The aim is to find the share of Hf replaced by Zr that gives Hf4CN3 (C2/m) a lattice parameter b of 3.212 Å, to within 0.001 Å. We run calculations with r2SCAN in VASP 6.6.1 to find it. Only the following settings are possible for the runs: 0, 6.25, 12.5 and 25 %.

The first run is at 25 %. It gives 3.224 Å.

The search started at one end of the range, and the result was too high. That leaves only the settings on one side. I chose 12.5 % for the next run. The result was 3.219 Å.

The last step helped, but it was too small. The next run is at 6.25 %, further on. It gives 3.215 Å.

Fitting a straight line to the last two runs, we expect the target at about 1.6 %. We run at 0 %, as close as we can get. The result is 3.212 Å.

This result is within the tolerance. The search took four runs in total.